For CdTe (wurtzite), which pressure gives a minimum direct gap of 1.962 eV, within 0.020 eV? I find out by running mBJ calculations in VASP. The crystal structures come from an earlier relaxation with r2SCAN. For this exercise, runs are possible at 0, 1.5, 3, 4.5 and 6 GPa only.

Starting at 1.5 GPa, I obtain 1.868 eV.

The result falls short of the target, and a single run gives no direction. I therefore try 3 GPa, which yields 1.952 eV.

The result lies within the tolerance, so I am done after two runs.